Calculations at the PBE+D3(BJ) level with VASP were used to find the biaxial strain in the (0001) plane for which the volume per atom of ZrSnTeS3 (P3m1) equals 23.81 Å³ to within 0.02 Å³. Runs can be performed only at the settings -1.5, -1, -0.5 and 0 %, and no intermediate values are accessible.

The search was started at 0 %, where 24.10 Å³ was found. The value obtained so far was too high. Since stretching a crystal usually gives it more volume, the search moved to −1 %, which gave 23.80 Å³. This result agrees with the target within the tolerance, so that no further runs were required.